The question considered is which of 11 films with (010) faces reaches a density of states near the Fermi level of 1.372 states/eV per atom, with a tolerance of 0.030 states/eV per atom. The density of states near the Fermi level is computed candidate by candidate, with r2SCAN in the unnamed code. Earlier calculations give the following values of mean nearest-neighbour distance for the candidates.

| candidate | crystal structure | film | mean nearest-neighbour distance (Å) |
|---|---|---|---|
| TaNb2CN2(010) | Imm2 | 6.6 Å | 2.13 |
| NiPtGe(010) | Pmmn | 11.0 Å | 2.37 |
| TiNb2N3(010) | Cmcm | 7.6 Å | 2.12 |
| ScNbSi2(010) | Pmc2_1 | 10.4 Å | 2.52 |
| TaNb(010) | Cmmm | 4.6 Å | 2.70 |
| TiW2(010) | Cmmm | 20.2 Å | 2.68 |
| NbMo(010) | Cmmm | 4.6 Å | 2.59 |
| NiIrSi2(010) | Pmc2_1 | 11.9 Å | 2.31 |
| Ti2CN(010) | C2/m | 7.5 Å | 2.04 |
| VCoSi(010) | Pnma | 8.8 Å | 2.28 |
| Ta2VC3(010) | Immm | 10.9 Å | 2.12 |

In earlier results for films with (010) faces, the density of states near the Fermi level was mostly higher when the mean nearest-neighbour distance was larger. This tendency is used to select among the candidates. The first calculation, for VCoSi(010), yields 1.066 states/eV per atom. This result is too low. A crystal with a larger mean nearest-neighbour distance is therefore next. This is NbMo(010), with a mean nearest-neighbour distance of 2.59 Å. It gives 1.032 states/eV per atom. The result for NbMo(010) moved away from the target, contrary to the rule of thumb. The mean nearest-neighbour distance therefore does not determine the outcome alone. Since the result is below target, TaNb(010) is chosen for its larger mean nearest-neighbour distance of 2.70 Å. It gives 1.353 states/eV per atom. This crystal is the one that was sought, and the search ends here.